A target in-plane stress of 1.291 GPa for Ga2TeSe (P6_3mc), within 0.300 GPa, is approached by varying the biaxial strain in the (0001) plane, with each run computed using PET-MAD-S 1.6+D3(BJ) in UPET. No settings other than -3, -1.5, +1.5 and +3 % were available for the calculations.

An initial run at −1.5 % yields −1.619 GPa. The current value was too low. Given that more stretching needs more tensile stress, a run at +3 % was carried out, and 2.658 GPa was found. Linear estimation based on the last two runs gives a setting of about +1.6 %. The run at +1.5 %, the closest available, results in 1.399 GPa. The result falls within the tolerance, and the search was terminated at this point.

All runs described above are listed in the table below in the order in which they were performed.

| strain (%) | in-plane stress (GPa) |
|---|---|
| −1.5 | −1.619 |
| 3 | 2.658 |
| 1.5 | 1.399 |